# Locating a target formation energy among crystals of space group R-3m that contain chlorine

The aim was to find which of 12 crystals of space group R-3m that contain chlorine has a formation energy of −1.9035 eV/atom to within 0.0600 eV/atom. Candidates were calculated one after another with the unnamed plane-wave code at the PBE level.

Below, the volume per atom known from earlier calculations is tabulated for each of the candidates.

| candidate | volume per atom (Å³) |
|---|---|
| LuTaP2Cl2 | 21.5 |
| Cs4TaBiCl12 | 37.4 |
| LaTaP2Cl2 | 23.2 |
| Cs4NbBiCl12 | 37.2 |
| SrPbCl4 | 29.2 |
| GdTaP2Cl2 | 22.0 |
| ScTaP2Cl2 | 19.0 |
| YTaP2Cl2 | 22.0 |
| CuAg3Cl4 | 20.7 |
| Cs2BrCl | 47.3 |
| Li2HCl | 13.3 |
| Cs4TiGeCl12 | 33.1 |

Candidates were selected with the help of earlier results for crystals of space group R-3m that contain chlorine, which show that a larger volume per atom mostly coincides with a lower formation energy.

The search was started with Li2HCl, giving −1.0358 eV/atom. As the value was too high, SrPbCl4 was taken next because of its larger volume per atom of 29.2 Å³. A value of −1.8731 eV/atom was obtained. With this value, the crystal sought was found, and no further candidates were examined.